For Ni2Cu3 (C2/m), the biaxial strain in the (001) plane is adjusted until the in-plane stress comes to 3.9 GPa, within 0.5 GPa. The in-plane stress is calculated with EAM in LAMMPS. Runs are available only at -2.4, -1.2, +1.2 and +2.4 %.

At -2.4 %, the first run gives -6.0 GPa. The last result was too low. The next setting was chosen on the side indicated by a known effect. That effect is that more stretching needs more tensile stress. With +1.2 %, the value is 2.3 GPa. A linear estimate from the last two runs puts the target near +1.9 %. The closest setting is +2.4 %, which gives 4.2 GPa. This value lies close enough to the target of 3.9 GPa. The search is complete.